Shear strain between [11-20] and [0001] needed for a chosen mean nearest-neighbour distance in CdSe (wurtzite)

For CdSe (wurtzite), we look for the shear strain between [11-20] and [0001] that brings the mean nearest-neighbour distance to 2.6124 Å, to within 0.0010 Å, using Stillinger-Weber calculations in LAMMPS 22 Jul 2025. The available settings are limited to 0, +2.25, +4.5 and +6.75 %.

At +6.75 %, the first result is 2.5998 Å. Run one used an extreme setting, and its value was too low. That leaves settings on one side only, and +4.5 % comes next, giving 2.6061 Å.

Drawing a straight line through the last two results puts the target near +2.2 %. We run the nearest available setting, +2.25 %, and get 2.6127 Å. That falls within tolerance, which finishes the search in three runs.